## Crystals that contain arsenic: selection by effective electron mass

Objective: an effective electron mass of 0.64 mₑ ± 0.05 mₑ among 14 crystals that contain arsenic. Method: r2SCAN in VASP, one candidate per run.

Table of minimum direct gaps for all candidates, taken from earlier calculations:

```
candidate	structure	minimum direct gap (eV)
FeAs2	Pnnm	0.674
ZnAlAsS	R3m	1.814
Ga2InAsP2	Cm	1.300
AlIn5As4P2	Pmm2	0.676
K4HgAs2	R-3m	1.142
Li7NbAs4	C2/c	1.779
Sr2Ca2As2O	Cmm2	1.715
Al2In3As5	Cm	0.934
TaPbAsO6	P312	1.974
Na6SbAsO8	P23	3.305
Ga8As5P3	Amm2	1.401
In5As2P3	R3m	0.504
Sr4As2O	I4/mmm	1.613
Li3InMo2As2O14	P-1	3.321
```

The choice of candidates follows a trend seen earlier for crystals that contain arsenic. Where the minimum direct gap is larger, the effective electron mass is mostly larger as well.

AlIn5As4P2 is calculated first and gives 0.05 mₑ. The value falls short of the target. Next is K4HgAs2, which has a larger minimum direct gap (1.142 eV). Result: 0.28 mₑ. A straight line through the two latest points meets the target near a minimum direct gap of 1.871 eV, so ZnAlAsS (1.814 eV) is chosen. Result: 0.20 mₑ. The value for ZnAlAsS went the wrong way, which shows that minimum direct gap is not all that counts. The search proceeds. Since the result is below target, TaPbAsO6 is chosen for its larger minimum direct gap of 1.974 eV. It gives 0.62 mₑ. The value agrees with 0.64 mₑ within tolerance, which identifies this crystal as the one being searched for.